## Searching crystals that contain antimony for a given maximum zone-centre phonon frequency without LO shift

The question is which of 11 crystals that contain antimony has a maximum zone-centre phonon frequency without LO shift of 271 cm⁻¹, within 30 cm⁻¹. I calculated the maximum zone-centre phonon frequency without LO shift with rev-vdW-DF2 in VASP 6.6.1, one candidate at a time.

The table lists the mean atomic mass of each candidate, which was known beforehand:

| candidate | mean atomic mass (u) |
|---|---|
| SiPbSbP (R3m) | 97.0 |
| BSbN2 (P-3m1) | 40.1 |
| AlBSbN (P3m1) | 43.4 |
| CdSnBiSb (Pmm2) | 140.5 |
| Al2TlSbC (P4mm) | 78.4 |
| AlGaSbP (Pmm2) | 62.4 |
| GaSb (zinc blende) | 95.7 |
| GaInSb2 (P3m1) | 107.0 |
| SbTeCl (P6_3mc) | 94.9 |
| GeBi2Sb2Te7 (P-3m1) | 135.6 |
| B3SbN2 (P-6m2) | 30.4 |

Earlier results for crystals that contain antimony show that a higher mean atomic mass mostly goes with a lower maximum zone-centre phonon frequency without LO shift, so that's a useful guide for picking the next candidate.

GaSb comes first, at 213 cm⁻¹. Too low means going to a lower mean atomic mass. For SbTeCl (mean atomic mass 94.9 u) the result is 214 cm⁻¹. Too low. Moving to a lower mean atomic mass, the next candidate is Al2TlSbC (78.4 u), which gives 635 cm⁻¹. After three runs, I have to report that the search came up empty. The results and the search rule both point to a mean atomic mass somewhere between 78.4 u and 94.9 u, and there's no untried candidate in that interval. SbTeCl's value of 214 cm⁻¹ was the nearest we got.